**Candidates for a target minimum direct gap among crystals that contain tin**

Target: a minimum direct gap of 1.16 eV, within 0.05 eV, among 14 crystals that contain tin. Each candidate is calculated separately with SCAN in VASP. Lattice parameters and atomic positions come from an earlier relaxation with PBE+D3(BJ).

Each candidate is listed with its mean atomic mass, which is already known.

```
candidate   structure  mean atomic mass (u)
MgSnO2           Amm2                  43.8
TiSnS4           P3m1                  49.1
HfSn3Se8        P-3m1                  97.2
SnS2           P6_3mc                  60.9
Sn2BrN         Pmn2_1                  82.8
Ge2Sn2Se7S         Cm                  80.6
Sn2Se3S            Pm                  84.4
SnSeS            P2/m                  76.6
Sn4Se5S3           Cm                  80.5
Pt2SnSe3S3         Cm                  93.6
HfSnSe2S2       P-3m1                  86.5
Sn2SeS3            Pm                  68.8
SnO            Cmc2_1                  67.4
CdSnO2           P4mm                  65.8
```

In earlier results for crystals that contain tin, mean atomic mass and minimum direct gap mostly move in opposite directions, with a higher mean atomic mass corresponding to a smaller minimum direct gap. Candidates are chosen accordingly. The search begins with Sn2BrN, for which the calculated minimum direct gap is 0.56 eV. Since the result falls short of the target, the search turns to SnS2, whose mean atomic mass is lower, at 60.9 u. Its result is 1.71 eV. Linear estimate from the last two points: target at a mean atomic mass of about 71.4 u. Closest remaining candidate: Sn2SeS3, at 68.8 u. Result: 1.35 eV. A straight line through the previous two results gives a mean atomic mass of about 73.0 u for the target. Next is SnSeS (76.6 u), the nearest remaining, with 1.18 eV. This meets the target within the tolerance, and the search among the crystals ends here.